## Which biaxial strain in the (100) plane gives TaSbO5 (Pm) the minimum direct gap I want

The question here is which biaxial strain in the (100) plane gives TaSbO5 (Pm) a minimum direct gap of 2.12 eV, within 0.04 eV. I calculated it with PBE in CP2K. The crystal structures were relaxed with LDA before these calculations. Runs are possible at -1.6, -0.8, 0, +0.8 and +1.6 % and at no other settings.

I began with −0.8 % and got 2.32 eV. The result is too high. I made a second run at +0.8 % to find the direction, and it gives 1.94 eV. The linear estimate from the last two points is about +0.04 %. I ran the closest available setting, 0 %, and got 2.13 eV. This lies within the tolerance, which ends the search after three runs.